**Effect of pressure on the mean nearest-neighbour distance of TaNbO4 (Cmmm)**

Target: a mean nearest-neighbour distance of 1.979 Å for TaNbO4 (Cmmm), within 0.002 Å. Setting varied: pressure. Method: PBEsol in VASP 6.6.1. Keep in mind that the calculations are available at 0, 3, 6, 9 and 12 GPa and at no other settings.

We start at 0 GPa. This gives 2.013 Å.

The current value is too high, and pressure usually brings the atoms closer together. This points to 3 GPa as the next setting. The run gives 2.003 Å.

A linear estimate from the last two runs puts the target near 10.2 GPa. We run at 9 GPa, the closest available setting, and get 1.987 Å.

A straight line through the last two runs reaches the target at about 12.0 GPa. The nearest available setting is 12 GPa, which gives 1.979 Å.

That meets the target within the tolerance, which ends the search after four runs.